One at a time, 9 crystals of space group Pm-3m are examined with PET-OMAD-S in UPET 0.3.1 to find a crystal whose minimum optical phonon frequency comes to 163.44 cm⁻¹, within 3.00 cm⁻¹. For each candidate, the mean atomic mass is available in advance, as shown here.

```
candidate  mean atomic mass (u)
Sc3AlO                       36
Sr3PbO                       97
ZrV3C4                       37
Ca3SbN                       51
Sc3GaO                       44
Sc3InN                       53
SrCa3S                       48
Sc3InO                       53
Sc3InB                       52
```

Earlier results for crystals of space group Pm-3m show that those with a higher mean atomic mass mostly have a lower minimum optical phonon frequency, and this guides the choice among the candidates. Calculated first, SrCa3S has a minimum optical phonon frequency of 87.75 cm⁻¹. The last result lies below the target, which points to a crystal with a lower mean atomic mass. ZrV3C4, at 37 u, produces 161.86 cm⁻¹. The result identifies this crystal as the one sought, which concludes the search.